For Si3Sn (R3m), the uniaxial stress depends on the strain along [0001] under uniaxial stress. Runs with RPBE in SIESTA 5.4.2 are used to find where it equals 3.777 GPa, within 0.400 GPa. Only the settings -3, -1.5, +1.5 and +3 % can be computed.

The first run, at +1.5 %, gives 2.002 GPa.

At this stage the value is too low. Because more stretching needs more tensile stress, the search moves to +3 %. The result is 3.942 GPa. This meets the target of 3.777 GPa within the tolerance. The search stops after two runs.